## Finding the strain along [0001] under uniaxial stress that gives B2O3 (P3_121) a chosen transverse strain

We look for the strain along [0001] under uniaxial stress at which B2O3 (P3_121) has a transverse strain of 0.084 %, within 0.020 %, using r2SCAN in VASP. The set of possible settings is limited to -3, -1.5, +1.5 and +3 %.

Our first run is at +3 %. It yields -0.133 %. Our value is too low. It is known that a crystal that is stretched in one direction usually shrinks across it. Following that, we try -1.5 % and obtain 0.085 %. That is within the tolerance, which ends the search after two runs. Interpolation between the runs gives about -1.48 % for exactly 0.084 %.